# A target bulk modulus among crystals that contain zinc

The aim is to find which of 11 crystals that contain zinc has a bulk modulus of 152.24 GPa, within 6.00 GPa. The bulk modulus is calculated for one candidate at a time with r2SCAN+rVV10 in the unnamed plane-wave code. For each candidate, the mean nearest-neighbour distance was already available from earlier calculations:

```
candidate	structure	mean nearest-neighbour distance (Å)
ZnHgSeS	P3m1	2.410
Mg3ZnO4	Pm-3m	2.106
Mg2Zn3CdSe3S3	P31m	2.428
HfZnGe2O5	P3m1	2.007
ZnBe3TeSe2S	Cm	2.241
ZnO	wurtzite	1.964
ZnCoSe2	P-4m2	2.478
ZnCoS2	P-4m2	2.345
MgZnSn2O6	R3	2.028
MgHf2ZnO6	R3	2.028
ZnO	P4_2/mnm	1.932
```

Among crystals that contain zinc, a larger mean nearest-neighbour distance has mostly come with a lower bulk modulus in earlier results. The search used this to decide which candidate to try. ZnBe3TeSe2S is calculated first, with a result of 74.75 GPa. The result is below the target, so we choose a crystal with a smaller mean nearest-neighbour distance, namely ZnO (wurtzite) (1.964 Å). It gives 154.11 GPa. This crystal is therefore the one the search was looking for.